## Control of the volume per atom of MoN (P6_3/mmc) by strain along [0001] under uniaxial stress

The aim was to find the strain along [0001] under uniaxial stress that brings the volume per atom of MoN (P6_3/mmc) to 9.94 Å³, within 0.01 Å³. The calculations used PBEsol in VASP 6.6.1. The calculations are limited to 0, +0.8, +1.6 and +2.4 %.

The initial run at +1.6 % resulted in 9.90 Å³. So far the result is too low. It is known that stretching a crystal usually gives it more volume. The search therefore moves to +2.4 %. There the value is 9.94 Å³. This lies within the tolerance of the target value. No further runs are needed.